At what strain along [110] under uniaxial stress does the band gap of HfSnO4 (P-42_1m) come to 3.19 eV, within 0.01 eV? Calculations with r2SCAN+rVV10 in VASP provide the answer. Before these calculations, I relaxed the crystal structures with r2SCAN. I could run the calculations only at the following settings: -3, -1.5, 0, +1.5 and +3 %.

At 0 %, the first calculation yielded 3.27 eV. Too high a value and no indication of direction led to a second run, at -3 %, which yielded 3.40 eV. A linear estimate from the last two results puts the target near +1.8 %. I used the closest available setting, +1.5 %, which gave 3.19 eV. With this value inside the tolerance, I ended the search, having made three runs.